Using VASP 6.6.1 with LAK, we calculate the elastic constant C44 of 8 crystals that contain nitrogen one at a time, until one reaches 72.6 GPa within 5.0 GPa.

Earlier calculations give the volume per atom of each candidate, listed below.

| candidate | structure | volume per atom (Å³) |
|---|---|---|
| GaN | zinc blende | 11.9 |
| YN | rock salt | 15.1 |
| TiN | rock salt | 9.8 |
| GaN | rock salt | 9.6 |
| BN | zinc blende | 6.0 |
| YGaN2 | P-4m2 | 15.1 |
| TaN | rock salt | 10.9 |
| InN | zinc blende | 16.2 |

For crystals that contain nitrogen, earlier results mostly pair a larger volume per atom with a lower elastic constant C44. Candidates are picked with this in mind.

First up is BN: 474.5 GPa.

The value lies above the target. Next is InN, whose volume per atom of 16.2 Å³ is larger, and it gives 73.5 GPa.

The search is therefore over: this crystal meets 72.6 GPa.